Calculations with PET-MAD-S 1.6+D3(BJ) in UPET were used to find, among 13 crystals of four elements, one whose elastic constant C13 is 33.2 GPa, within 3.0 GPa. One candidate was calculated at a time. Earlier calculations have already provided the mean nearest-neighbour distance of every candidate. These values are listed here:

```json
[
  {"candidate": "Ga2In2SeS3 (P3m1)", "mean nearest-neighbour distance (Å)": 2.4640},
  {"candidate": "AlGaInN3 (P3m1)", "mean nearest-neighbour distance (Å)": 1.9418},
  {"candidate": "AlBiTeSe2 (R3m)", "mean nearest-neighbour distance (Å)": 2.7612},
  {"candidate": "Y2Sc3Al2N7 (R3m)", "mean nearest-neighbour distance (Å)": 2.2153},
  {"candidate": "AlGaInSb3 (P3m1)", "mean nearest-neighbour distance (Å)": 2.6759},
  {"candidate": "Al3GaBiAs3 (R3m)", "mean nearest-neighbour distance (Å)": 2.4771},
  {"candidate": "Bi3SbTe3Se3 (R3m)", "mean nearest-neighbour distance (Å)": 2.9747},
  {"candidate": "SrCa2AsN (P4/mmm)", "mean nearest-neighbour distance (Å)": 2.5947},
  {"candidate": "BiAsTeSe2 (R3m)", "mean nearest-neighbour distance (Å)": 2.8000},
  {"candidate": "CuBiAsCl (P3m1)", "mean nearest-neighbour distance (Å)": 2.4416},
  {"candidate": "AlGaAg2S4 (I-4)", "mean nearest-neighbour distance (Å)": 2.3285},
  {"candidate": "Cu2AgPSe4 (I-42m)", "mean nearest-neighbour distance (Å)": 2.3351},
  {"candidate": "LiIn3P2Te2 (P-4m2)", "mean nearest-neighbour distance (Å)": 2.6104}
]
```

The candidates were chosen with the help of earlier results for crystals of four elements, in which a larger mean nearest-neighbour distance mostly goes together with a lower elastic constant C13.

A value of 76.8 GPa was obtained for Y2Sc3Al2N7, the first candidate. Too high a result was obtained, and the next candidate, AlGaInSb3, was picked for its larger mean nearest-neighbour distance of 2.6759 Å. Its result is 26.9 GPa. By a linear estimate through the last two results, the target lies at a mean nearest-neighbour distance of about 2.6177 Å. Among the remaining candidates, LiIn3P2Te2 is closest, at 2.6104 Å, and gave 31.2 GPa. This agrees with the target of 33.2 GPa within the tolerance, and the search was concluded with this crystal. In total, three runs were made.